The aim here is to find the biaxial strain in the (0001) plane at which W2Te2SeS (P3m1) has a mean nearest-neighbour distance of 2.5843 Å, within 0.0020 Å. The calculations use r2SCAN+D3(BJ) in VASP 6.6.1. Runs exist for -3, -1.5, 0, +1.5 and +3 % and for no other settings.

The first run, at 0 %, gives 2.5614 Å. The value so far is too low. Since stretching a crystal usually moves its atoms apart, the next setting to try is +1.5 %, which gives 2.5719 Å. A linear estimate from the last two runs points to about +3.3 %. We use +3 %, the closest setting available, and get 2.5833 Å. That result is within the tolerance, which ends the search.

Here are all the runs described above, in the order they were made.

| strain (%) | mean nearest-neighbour distance (Å) |
|---|---|
| 0 | 2.5614 |
| 1.5 | 2.5719 |
| 3 | 2.5833 |